Among 12 crystals that contain tin, a crystal with a minimum direct gap of 0.64 eV ± 0.10 eV is sought. Candidates are calculated one by one with RPBE in GPAW. Lattice parameters and atomic positions come from an earlier relaxation with PBE. For all candidates the mean atomic mass is available in advance, as listed below.

```
candidate  structure  mean atomic mass (u)
Sr2TiSnO6     P4/mmm                  43.8
SnSe2          I-42d                  92.2
KSn2BiO6        Pmm2                  58.1
ZnCdSnO4        Pmma                  51.5
SnSiO4       P-42_1m                  35.1
Hf3SnO8         Pmm2                  65.2
Si4Ge5Sn        Imm2                  59.4
Si3SnO8           C2                  27.6
CdSnO2            Pm                  65.8
SnSiO4          Cmmm                  35.1
SnSeS           Imma                  76.6
SiSnC2        P6_3mc                  42.7
```

Among crystals that contain tin, a higher mean atomic mass mostly goes with a smaller minimum direct gap, according to earlier results. The choice of the next candidate follows this trend.

First, SnSiO4 (Cmmm) is calculated, giving 1.91 eV. The result is too high. KSn2BiO6, with a higher mean atomic mass of 58.1 u, follows and gives 1.87 eV. Too high. Moving to a higher mean atomic mass, SnSeS (76.6 u) is calculated next and gives 0.53 eV. Since the result falls short of the target, the search turns to CdSnO2, whose mean atomic mass is lower, at 65.8 u. Its result is 0.66 eV. This meets the target within the tolerance, and the search among the crystals ends here.